Calculations with PBEsol, run in VASP, are used to find the pressure at which CoNiSiGe (Pmmm) has a mean nearest-neighbour distance of 2.422 Å to within 0.002 Å. No settings other than 0, 3, 6, 9 and 12 GPa are available for calculation.

At 3 GPa, the first result is 2.443 Å.
The value so far is too high. Since pressure usually brings the atoms closer together, the next setting is 9 GPa, which gives 2.421 Å.
That is close enough to 2.422 Å, and the search finishes here.